There are 16 films with (10-10) faces to choose from. We want one with a surface energy of 0.641 J/m², give or take 0.100 J/m². We calculate one candidate at a time with PBE in VASP 6.6.1. For each candidate, the mean nearest-neighbour distance is already known from earlier calculations. The table shows these values.

| candidate | crystal structure | film | mean nearest-neighbour distance (Å) |
|---|---|---|---|
| Zr2HfN3(10-10) | P-3m1 | 11.2 Å | 2.18 |
| ZnNiSn2(10-10) | P-3m1 | 7.3 Å | 2.56 |
| LaCl3(10-10) | P6_3/m | 13.2 Å | 2.93 |
| Ta2NbC3(10-10) | P-3m1 | 8.2 Å | 2.09 |
| ZrTiN2(10-10) | R-3m | 4.5 Å | 2.00 |
| Al3Ga2InSb6(10-10) | P31m | 13.3 Å | 2.69 |
| PtSb2(10-10) | P-3m1 | 3.5 Å | 2.62 |
| Na2AgSn(10-10) | P6_3/mmc | 12.6 Å | 2.97 |
| TiS(10-10) | NiAs type | 11.3 Å | 2.42 |
| MgNiO2(10-10) | R-3m | 5.2 Å | 1.96 |
| CrGeTe2(10-10) | P-3m1 | 3.6 Å | 2.83 |
| MgTe(10-10) | wurtzite | 12.0 Å | 2.76 |
| CoRu(10-10) | P-3m1 | 4.6 Å | 2.47 |
| Na2LiF3(10-10) | P-3m1 | 5.5 Å | 2.02 |
| Hf3CN2(10-10) | P-3m1 | 5.6 Å | 2.07 |
| Pb3Te2Se(10-10) | P-3m1 | 3.9 Å | 2.93 |

I used a trend from earlier results for films with (10-10) faces. In these, a larger mean nearest-neighbour distance mostly comes with a lower surface energy.

The search begins with ZrTiN2(10-10). Its surface energy is 2.535 J/m². That value is too high. We move to a larger mean nearest-neighbour distance and take Al3Ga2InSb6(10-10), whose mean nearest-neighbour distance is 2.69 Å. The result is 0.419 J/m². A straight line through the last two results puts the target at a mean nearest-neighbour distance of about 2.62 Å. Of the crystals left, PtSb2(10-10) comes closest, at 2.62 Å. It gives 0.589 J/m². This is within the tolerance of the target. So this is the crystal we were looking for.